### Strain along [0001] under uniaxial stress needed for LiAlO2 (R-3m) to reach a target mean nearest-neighbour distance

Calculations with rigid-ion Morse in LAMMPS were run to find the strain along [0001] under uniaxial stress that brought the mean nearest-neighbour distance of LiAlO2 (R-3m) to 1.937 Å within 0.001 Å. The calculations could be set up at -4.5, -3, -1.5 and 0 % and at no other settings.

At -1.5 %, the initial run yielded 1.944 Å. It was known that stretching a crystal usually moves its atoms apart. As the current value was too high, the search moved to -4.5 %, which gave 1.937 Å. This was within the tolerance, and the search ended after two runs.